The task is to find the biaxial strain in the (010) plane that gives MnFeCo3Pd3 (P2/m) a density of 9.81 g/cm³ within 0.01 g/cm³. Each run is a PBEsol calculation in GPAW. We can run the calculations at 0, +1.5, +3 and +4.5 % and at no other setting.

I started at 0 %, which gives 9.99 g/cm³. So far the value is too high. The next setting follows from the fact that stretching a crystal usually lowers its density, which points to +3 %. Its result is 9.81 g/cm³. This is close enough to 9.81 g/cm³, and the search ends after two runs.